## Finding the share of Hf replaced by Sc that gives ZrHf (R-3m) a set lattice parameter c

We calculate the lattice parameter c of ZrHf (R-3m) with PBE in Quantum ESPRESSO at several values of the share of Hf replaced by Sc until it equals 15.6313 Å within 0.0040 Å. The available settings are 0, 6.25, 12.5 and 25 %, and no others.

At 12.5 %: 15.6243 Å. Too low, and one run shows no direction, so a second run follows at 25 %: 15.6427 Å. Between neighbouring settings 12.5 % and 25 % the result passes 15.6313 Å without coming within the tolerance. Best: 12.5 %, 15.6243 Å. Interpolated estimate: about 17.3 %.